Among 9 films that contain gallium, a crystal is sought whose surface energy is 2.36 J/m², within 0.02 J/m². Each candidate is calculated in turn with PET-OMat-S+D3(BJ), using UPET.

The table below lists the mean nearest-neighbour distance for each candidate, taken from earlier calculations.

| candidate | crystal structure | film | mean nearest-neighbour distance (Å) |
|---|---|---|---|
| GaP(11-20) | wurtzite | 3.8 Å | 2.31 |
| GaAlAs2(11-20) | P3m1 | 8.0 Å | 2.44 |
| AlGaIn3As3N2(010) | Cm | 5.8 Å | 2.16 |
| Al2GaAs3(010) | Imm2 | 6.0 Å | 2.45 |
| GaInSb2(11-20) | P3m1 | 4.5 Å | 2.68 |
| GaAlN2(010) | Cm | 6.3 Å | 1.85 |
| GaInBiAs(11-20) | R3m | 6.7 Å | 2.59 |
| GaInSbAs(11-20) | R3m | 4.3 Å | 2.54 |
| GaSb(11-20) | wurtzite | 8.6 Å | 2.65 |

Within films that contain gallium, earlier data show that crystals with a larger mean nearest-neighbour distance mostly have a lower surface energy. This is used to direct the search.

For the first candidate, Al2GaAs3(010), the surface energy is found to be 1.00 J/m².

This is too low, so a crystal with a smaller mean nearest-neighbour distance is taken next: GaAlN2(010), whose mean nearest-neighbour distance is 1.85 Å. It gives 2.37 J/m².

With 2.37 J/m², GaAlN2(010) meets the target of 2.36 J/m². In all, two runs were made.